The task is to pick out, from 12 crystals of space group Immm, a crystal whose Debye temperature is 237.8 K within 20.0 K. Candidates are run one after another with PET-OMAD-S in UPET 0.3.1. From previous calculations, the volume per atom of each candidate is as follows.

| candidate | volume per atom (Å³) |
|---|---|
| NbPd2 | 15.265 |
| Rb6TeSe2 | 44.464 |
| Zr3CN2 | 12.098 |
| VPd2 | 13.843 |
| Cs2PtS2 | 27.884 |
| Li9BiSb2 | 17.477 |
| Ta6VC7 | 10.673 |
| ScAl6Cu6 | 13.735 |
| Ti2Nb3CN4 | 10.157 |
| TaPd2 | 15.283 |
| MgPb2TeSe2 | 27.285 |
| Ca2CdPd2 | 21.998 |

Within crystals of space group Immm, earlier results suggest that a larger volume per atom mostly means a lower Debye temperature. Candidates picked with that in mind. For TaPd2, taken first, the calculated Debye temperature is 316.8 K. Going to a larger volume per atom because the value is too high: Ca2CdPd2, volume per atom 21.998 Å³, result 242.6 K. Match found: this is the crystal that was looked for. Search closed.